Adjustment of the volume per atom of MnCoNi2 (Pmmm) by variation of strain along [100] under uniaxial stress

At which strain along [100] under uniaxial stress does MnCoNi2 (Pmmm) attain a volume per atom of 10.711 Å³, within 0.006 Å³? The question was addressed by a series of PBEsol calculations in the unnamed code. The runs are restricted to the settings -1, -0.5, 0, +0.5 and +1 %.

Starting at 0 % gave 10.657 Å³.

Because stretching a crystal usually gives it more volume, a result that is too low indicates on which side the next setting lies. +1 % was therefore run, giving 10.713 Å³. With this result inside the tolerance, the search was concluded after two runs.